Target Young's modulus among crystals that contain titanium

Which of 10 crystals that contain titanium has a Young's modulus of 96.7 GPa, within 10.0 GPa? The Young's modulus is calculated with PET-MAD-S 1.6 in UPET, one candidate at a time. The mean nearest-neighbour distance of each candidate is known from earlier calculations and is listed below.

| candidate | structure | mean nearest-neighbour distance (Å) |
|---|---|---|
| Zr2HfTi2N5 | I4/mmm | 2.19 |
| Zr4HfTi3Si8 | Pm | 2.54 |
| TiNbB | P3m1 | 2.23 |
| TiVSi4 | C2/m | 2.45 |
| TiTa2CN2 | Amm2 | 2.06 |
| Ti4SiC3 | P6_3/mmc | 2.19 |
| HfTi5N6 | P-6m2 | 2.14 |
| Ti3W2Si3 | P6_3/mcm | 2.54 |
| TiSi2Ge4Sn | P-42m | 2.46 |
| ZrTiGe2 | Amm2 | 2.66 |

Earlier results for crystals that contain titanium show that a larger mean nearest-neighbour distance mostly comes with a lower Young's modulus. This trend guides the choice of candidates. First, Ti3W2Si3 is calculated. Its Young's modulus is 260.9 GPa. Since the value exceeds the target, a crystal with a larger mean nearest-neighbour distance is chosen next. This is ZrTiGe2, at 2.66 Å, which gives 103.6 GPa. This lies inside the tolerance, which identifies this crystal as the one sought.